## Searching among crystals of space group Fmm2 that contain iridium for a given formation energy

Worked exercise: from a list of 10 crystals of space group Fmm2 that contain iridium, identify one with a formation energy of -0.160 eV/atom, give or take 0.040 eV/atom. The calculations use PBE in VASP and are done one by one.

For every candidate the mean atomic mass is known beforehand, as listed here.

| candidate | mean atomic mass (u) |
|---|---|
| MnNiIrSn7 | 113.68 |
| NiIr3Si2Ge2 | 104.60 |
| Al12Ni2Rh6IrRu3 | 64.75 |
| FeIr2Sn7 | 127.13 |
| Al12Ni2Rh6Ir3Ru | 72.35 |
| In7FeIr2 | 124.40 |
| Cr6Al8In8Ir7 | 96.27 |
| Ba2Ir2N3F3 | 75.81 |
| NiCuIr | 104.82 |
| MnIrRuSn7 | 117.92 |

Previous results for crystals of space group Fmm2 that contain iridium suggest that a higher mean atomic mass generally accompanies a higher formation energy. The choice of candidate is guided by this.

Take NiCuIr first. Its calculated formation energy is 0.188 eV/atom.

Too high, so a lower mean atomic mass is wanted. We take Ba2Ir2N3F3 (75.81 u), which yields -1.293 eV/atom.

A straight line through the last two results puts the target at a mean atomic mass of about 98.00 u. Of the candidates left, Cr6Al8In8Ir7 (96.27 u) comes nearest, and it gives -0.151 eV/atom.

This is the crystal that meets the target of -0.160 eV/atom, and we stop after three runs.